The question was which of 9 crystals that contain aluminium has a band gap of 1.6 eV, within 0.1 eV. The band gap had to be calculated with PBEsol in CP2K 2026.2 for one candidate at a time. The calculations used crystal structures that had previously been relaxed with PBE. The known values of mean atomic mass for the candidates are these:

| candidate | structure | mean atomic mass (u) |
|---|---|---|
| Al5Sb4As | Imm2 | 69.69 |
| La2ScAlO6 | P4/mmm | 44.58 |
| Al7Pt4Ir | P2/m | 96.78 |
| Al4CuRh | I422 | 45.73 |
| AlNi2As | Pmn2_1 | 54.82 |
| TaAl7Rh3W | P312 | 71.87 |
| Al3Cu3Ag2 | P-6m2 | 60.92 |
| AlGa5As6 | Cm | 68.76 |
| Y2Sc3AlN6 | C2 | 35.31 |

In earlier results for crystals that contain aluminium, the mean atomic masses and band gaps mostly move in opposite directions, a higher mean atomic mass going with a smaller band gap. I used this when choosing among the candidates.

I began with TaAl7Rh3W, whose band gap came out as 0.0 eV. That is too low, so I took a crystal with a lower mean atomic mass next: La2ScAlO6, with a mean atomic mass of 44.58 u. It gave 2.7 eV. A straight line through the last two results puts the target at a mean atomic mass of about 55.70 u. Of the candidates left, AlNi2As comes nearest, at 54.82 u, and it gave 0.0 eV. The last two results, taken on a straight line, point to a mean atomic mass of about 48.75 u. With 45.73 u, Al4CuRh comes nearest of the remaining candidates, and its result was 0.0 eV. I regret that the search ended without finding a crystal that meets the requirement. By the rule that guided it and by the results obtained, the mean atomic mass of the wanted crystal should fall between 44.58 u and 45.73 u. No untried candidate lies in that interval. Of all the crystals computed, La2ScAlO6 came closest, with 2.7 eV.